For SnO2 (rutile), a band gap of 1.617 eV is targeted, with a tolerance of 0.200 eV. The share of Sn replaced by Hf is varied, and each setting is calculated with PBEsol in VASP. The search is restricted to 0, 25, 50, 75 and 100 %, since runs are possible at these settings alone.

The search begins at 0 %, which gives 0.876 eV. The first run was made at an extreme setting. Its result was too low. This left only the settings on one side as candidates. The next choice was 50 %, which gave 2.234 eV. A linear estimate puts the target at roughly 27 %. The nearest setting, 25 %, gives 1.669 eV. The target was 1.617 eV, and this result lies within the tolerance. The search therefore ends.

The complete set of runs is given below in the order of execution.

| share replaced (%) | band gap (eV) |
|---|---|
| 0 | 0.876 |
| 50 | 2.234 |
| 25 | 1.669 |